Search over strain along [010] under uniaxial stress for a target uniaxial stress in CrWN2 (Pmm2)

Task for CrWN2 (Pmm2): tune the strain along [010] under uniaxial stress until the uniaxial stress hits -9.88 GPa, within 0.90 GPa. All runs use MACE-MPA-0 in MACE. The only settings we can calculate are -2, -1, +1 and +2 %.

The run at +1 % gives 4.64 GPa. The current value is too high. Because more stretching needs more tensile stress, the search continues with -2 % and gets -9.71 GPa. The value is close enough to -9.88 GPa, so the search closes after two runs.